Which of 11 crystals of three elements has a band gap of 3.3 eV, within 0.1 eV? The band gap was calculated for one candidate at a time with G0W0@PBE in VASP. The crystal structures used here had previously been relaxed with PBEsol. For every candidate, the mean atomic mass is known beforehand and given below.

```
candidate	mean atomic mass (u)
LiPN2 (I-42d)	16.5
GeSnO4 (Pmma)	42.6
NaLi2Sb (Heusler)	39.7
LiGaTe2 (I-42d)	83.0
HfGe3O8 (P2/m)	43.7
GeSiC2 (P6_3mc)	31.2
GaInP2 (P3m1)	61.6
ZrCoBi (half-Heusler)	119.7
LiSbSe2 (R-3m)	71.7
ScTaO4 (Cmmm)	48.3
CdH2O2 (Cm)	29.3
```

Among crystals of three elements, a higher mean atomic mass has in earlier results mostly gone together with a smaller band gap, and the search makes use of this.

For GaInP2, the first candidate, the calculated band gap is 1.4 eV. To raise the result, a candidate with a lower mean atomic mass is needed. LiPN2, at 16.5 u, gives 5.3 eV. Linear estimate from the last two results: a mean atomic mass of about 39.6 u. The closest remaining candidate is NaLi2Sb, at 39.7 u. It gives 1.5 eV. The last two results define a straight line. It reaches the target at a mean atomic mass of about 28.7 u. Among those left, CdH2O2 is closest, at 29.3 u, and gives 3.3 eV. The result falls within the tolerance, so this crystal is the one that was looked for, and the search ends after four runs.